Using PBE in Quantum ESPRESSO 7.5, we went through 12 films with (110) faces one candidate at a time, looking for one with an electron affinity of 2.99 eV, within 0.10 eV. The band gap of each candidate is known from earlier calculations and is listed below.

```
candidate	crystal structure	film	band gap (eV)
AlCuTe2(110)	I-42d	10.8 Å	0.942
SrCa2F6(110)	Immm	9.8 Å	6.438
Na2ClF(110)	P4/mmm	8.0 Å	4.952
GeSnSe2(110)	Cmc2_1	8.3 Å	0.744
SrTe(110)	rock salt	9.5 Å	1.795
ZnTe(110)	zinc blende	8.7 Å	1.756
PbS(110)	rock salt	4.2 Å	1.781
Cs3K2Cl5(110)	P4/mmm	8.6 Å	4.128
ZnBeSe2(110)	I-42d	5.8 Å	2.158
MgO(110)	rock salt	7.5 Å	1.878
NbN(110)	I4_1md	6.2 Å	0.146
MgSnS2(110)	P4/mmm	5.6 Å	0.933
```

Earlier results for films with (110) faces show that those with a larger band gap mostly have a smaller electron affinity, and we use this to guide the choice among them. The first candidate is SrCa2F6(110), with an electron affinity of 1.41 eV. Being below the target, this calls for a candidate with a smaller band gap. Cs3K2Cl5(110), at 4.128 eV, gives 1.21 eV. Cs3K2Cl5(110) does not follow the rule of thumb: its result lies further from the target, so the band gap is not the whole story. The search continues. Since the value is too low, the next candidate should have a smaller band gap. We chose GeSnSe2(110), with 0.744 eV, and found 3.83 eV. A linear estimate from the two latest results points to a band gap around 1.829 eV, and SrTe(110) (1.795 eV) is the nearest candidate still left. It gives 2.49 eV. The last two results, joined by a straight line, suggest a band gap of about 1.403 eV. Among the remaining crystals, ZnTe(110) with 1.756 eV is closest. Its result is 3.47 eV. The value lies above the target, so we move to PbS(110), whose larger band gap of 1.781 eV should help. It gives 3.05 eV. The result falls within the tolerance, so this is the crystal the search was after.